We are looking for a crystal among 10 crystals of space group Cmcm whose formation energy is -2.65 eV/atom, to within 0.09 eV/atom. Each candidate is calculated with PBEsol in Quantum ESPRESSO, one after the other.

We start from the mean nearest-neighbour distance of each candidate, which earlier calculations provide:

```
candidate  mean nearest-neighbour distance (Å)
BaSi                                    2.9130
ZrAl                                    2.7511
NaHO                                    1.4273
ScZr3N                                  2.3691
Li4GeO4                                 1.8448
Al2SiO5                                 1.7836
TlCuO                                   2.1535
AgBiSCl2                                2.6267
LiClO4                                  1.5545
CsAuO                                   2.3287
```

We let earlier results guide the search. For crystals of space group Cmcm, those with a larger mean nearest-neighbour distance have mostly shown a higher formation energy. For the first candidate, Al2SiO5, the result is -2.95 eV/atom. Too low. We therefore moved to a larger mean nearest-neighbour distance and took TlCuO, with 2.1535 Å. It yields -0.45 eV/atom. The last two results define a straight line that reaches the target at a mean nearest-neighbour distance of about 1.8280 Å. Among those left, Li4GeO4 is closest (1.8448 Å), and its result is -2.05 eV/atom. The search has ended without a match. Taken together, the results so far and the rule that guided the search place the wanted crystal at mean nearest-neighbour distance between 1.7836 Å and 1.8448 Å, but none of the untried candidates falls in that range. The nearest result came from Al2SiO5, at -2.95 eV/atom.